A strain normal to the plane of -0.651 %, within 0.100 %, was sought for HfSe2 (CdI2 type) by varying the biaxial strain in the (0001) plane. All runs were performed with LDA in GPAW. No settings other than -3, -1.5, +1.5 and +3 % can be used in the calculations.

At -3 %, the first calculation yielded 1.360 %.

Because a crystal that is stretched in a plane usually gets thinner across it, a value that is too high indicates on which side the next setting should lie. Accordingly, -1.5 % was tried, with a result of 0.632 %.

By a linear estimate, the target is reached at about +1.1 %. The run at the nearest setting, +1.5 %, yielded -0.593 %.

The target of -0.651 % was thus met within the tolerance, and no further runs were made.